Finding the pressure that gives GeAs2Te2S2 (Cm) a chosen lattice parameter a

The lattice parameter a of GeAs2Te2S2 (Cm) should come to 12.4349 Å, within 0.0600 Å. The question is which pressure achieves this. Runs with PBEsol in VASP are used to find out. Only 0, 2, 4 and 6 GPa can be used. Other settings are not available for runs.

A first calculation at 0 GPa gives 12.9974 Å. The value so far is too high. It is known that pressure usually shortens the lattice parameters. The next setting is therefore 2 GPa. It gives 12.5413 Å.

The last step went the right way. It did not go far enough. The next run is at 6 GPa. It gives 11.4982 Å. Between 2 GPa and 6 GPa, the value passes the target. The run at 4 GPa splits that range. It yields 12.2385 Å. The search ends without a match. The results for 2 GPa and 4 GPa bracket 12.4349 Å. No setting lies between them. Neither is close enough. The best is 2 GPa, which gives 12.5413 Å. A line through both results crosses the target near 2.7 GPa.

All runs are collected below. The order is the order of calculation.

| pressure (GPa) | a (Å) |
|---|---|
| 0 | 12.9974 |
| 2 | 12.5413 |
| 6 | 11.4982 |
| 4 | 12.2385 |